Target: a density of 3.089 g/cm³ for MgSiN2 (Pna2_1), within 0.006 g/cm³. The biaxial strain in the (010) plane is varied in PBEsol runs with the unnamed code. The only available settings are -1.2, 0, +1.2 and +2.4 %.

Starting at 0 % gives 3.132 g/cm³. The current result is too high. This points to +2.4 %, because stretching a crystal usually lowers its density, and the run at +2.4 % gives 3.045 g/cm³. A straight line through the two latest runs hits the target at about +1.2 %. At +1.2 %, the nearest available setting, the result is 3.089 g/cm³. The result is within tolerance, which ends the search after three runs.